The search here runs through 15 crystals of two elements, looking for a minimum direct gap of 7.403 eV within 0.300 eV. Each candidate is calculated in turn with rev-vdW-DF2, using CP2K.

The table below lists the mean atomic mass of each candidate, known beforehand.

```
candidate     structure  mean atomic mass (u)
CO2               I-42d                    15
CaF2           fluorite                    26
CaSe          rock salt                    60
Ga2Se3             Pnma                    75
BaTe          rock salt                   132
RbH           rock salt                    43
MoTe2          P6_3/mmc                   117
KH            rock salt                    20
SnTe          rock salt                   123
SiC3              P-4m2                    16
AsI3              P-31m                   114
Sc2O3              R-3c                    28
TiO2               Pbcn                    27
PtS2             P6_3mc                    86
Na2O       antifluorite                    21
```

For crystals of two elements, earlier calculations suggest that the minimum direct gap is mostly smaller when the mean atomic mass is higher. The choice of candidates follows that trend.

1. To begin, MoTe2 is calculated. Its minimum direct gap is 0.957 eV.
2. Below the target, then. Next in line is CO2, chosen for its lower mean atomic mass of 15 u, and it gives 8.046 eV.
3. Joining the last two results with a straight line points to a mean atomic mass of roughly 24 u. That makes CaF2, with 26 u, the next choice. It returns 7.292 eV.

This is the crystal the search was looking for, found after three runs.